# Searching crystals that contain zinc for a target transverse speed of sound

We search 14 crystals that contain zinc for one with a transverse speed of sound of 2.600 km/s, within 0.050 km/s. Each candidate is calculated in turn with Stillinger-Weber in LAMMPS. Here are the mean nearest-neighbour distances of the candidates, from calculations done before.

| candidate | structure | mean nearest-neighbour distance (Å) |
|---|---|---|
| Zn6CdHgS8 | P3m1 | 2.3624 |
| ZnHg3Se4 | P3m1 | 2.5577 |
| Zn4CdS5 | R3m | 2.3502 |
| ZnHg7Te5Se3 | R3m | 2.6826 |
| Zn3TeS2 | I-4m2 | 2.4202 |
| Zn4TeSeS2 | Cm | 2.4127 |
| ZnCd2Hg2Se5 | Imm2 | 2.5777 |
| Zn6TeSe3S2 | P3m1 | 2.4305 |
| Zn3CdHgSe5 | Imm2 | 2.4987 |
| Zn7Se2S5 | I-4m2 | 2.3681 |
| ZnCdTe2 | P3m1 | 2.6805 |
| Zn2CdHg3Te6 | P1 | 2.6987 |
| ZnCd3SeS3 | Amm2 | 2.4543 |
| Zn6Te5S | P-4m2 | 2.5777 |

For crystals that contain zinc, earlier results suggest that as the mean nearest-neighbour distance rises, the transverse speed of sound tends to fall. That helps in choosing which candidate to try.

1. First we calculate ZnHg7Te5Se3 and obtain 1.438 km/s.
2. This is too low, so we go to a crystal with a smaller mean nearest-neighbour distance: Zn6CdHgS8, whose mean nearest-neighbour distance is 2.3624 Å. It gives 2.459 km/s.
3. Since the value is too low, we move to Zn4CdS5, which has a smaller mean nearest-neighbour distance (2.3502 Å). The result is 2.614 km/s.

This crystal is the one we were looking for.